Which of 12 crystals that contain aluminium has a band gap of 0.9 eV, within 0.1 eV? I calculate the band gap with PBE0 in VASP 6.6.1, one candidate at a time. The calculations start from structures previously relaxed with r2SCAN.

The table gives the known mean atomic mass of each candidate.

```
candidate,structure,mean atomic mass (u)
AlIn5N6,P31m,57.1
AlAgS2,P6_3/mmc,49.7
AlCuSe2,R3m,62.1
Al4In2As3P3,Cm,54.6
AlIn5As6,Cm,87.6
AlBAsN,R3m,31.7
Al6GaBP8,P1,30.6
Al3GaP4,Cc,34.3
Al3InN4,Cm,31.5
AlGa2In2As3P2,Cm,68.3
AlGaIn3Sb5,R3m,105.0
AlIn2Sb3,C222,103.7
```

Earlier results for crystals that contain aluminium show that those with a higher mean atomic mass mostly have a smaller band gap. I used this to choose among the candidates. My first calculation is for AlIn5N6 and gives 2.0 eV. Too high, so next comes AlIn5As6 with a higher mean atomic mass of 87.6 u, giving 1.3 eV. A linear estimate from the last two results points to a mean atomic mass near 105.0 u. The closest remaining candidate is AlGaIn3Sb5, at 105.0 u, which gives 0.8 eV. It matches the target of 0.9 eV, so the search ends with this crystal.